A hunt through crystals that contain germanium for a given electronic permittivity

The task: find, among 11 crystals that contain germanium, a crystal whose electronic permittivity comes within 0.20 of 2.33. VASP computes one candidate after the other with PBEsol. The table below shows the minimum direct gap of every candidate, taken from earlier calculations.

| candidate | structure | minimum direct gap (eV) |
|---|---|---|
| Si5GeC6 | P3m1 | 2.989 |
| HfGeO4 | Amm2 | 4.474 |
| Li4Ti2SiGeO10 | P-4m2 | 3.752 |
| Ti2GeO6 | C222 | 3.748 |
| Ti3GeO8 | C2 | 3.557 |
| CdGeH2O4 | Pm | 1.474 |
| SiGe3O8 | Immm | 2.258 |
| GeCS4 | I-4 | 2.071 |
| Zr3Ge3N8 | R-3m | 1.478 |
| Si3GeO8 | Cmmm | 3.851 |
| Ge2SiN4 | spinel | 1.650 |

Earlier data on crystals that contain germanium suggest that the minimum direct gap and the electronic permittivity move apart: a larger minimum direct gap mostly comes with a lower electronic permittivity. The choice of candidates follows this. The first candidate is Li4Ti2SiGeO10, and its electronic permittivity comes out at 3.68. That is too high, so we pick a crystal with a larger minimum direct gap: HfGeO4, with 4.474 eV. It gives 2.40. With that, the search finds its crystal and ends.